Dependence of the lattice parameter c of AlGa2P3 (Cm) on pressure

Calculations with PBEsol+D3 in GPAW are used to identify the pressure that brings the lattice parameter c of AlGa2P3 (Cm) to 9.090 Å, within 0.006 Å. Only the settings 0, 1, 2, 3 and 4 GPa are accessible to calculation.

The first run, at 0 GPa, gives 9.196 Å.

It is known that pressure usually shortens the lattice parameters. As the value at this stage is too high, the search proceeds to 2 GPa, which gives 9.132 Å.

A straight line fitted to the last two values meets the target at approximately 3.3 GPa. The run at 3 GPa, the setting closest to this estimate, returns 9.102 Å.

The last run approached the target but did not reach it. Continuing in the same direction, a calculation at 4 GPa returns 9.074 Å.

The target of 9.090 Å is bracketed by the results for 3 GPa and 4 GPa, which are neighbours among the available settings, and neither is within the tolerance. The setting 3 GPa comes nearest, with 9.102 Å, and a straight-line interpolation suggests that the target corresponds to about 3.4 GPa.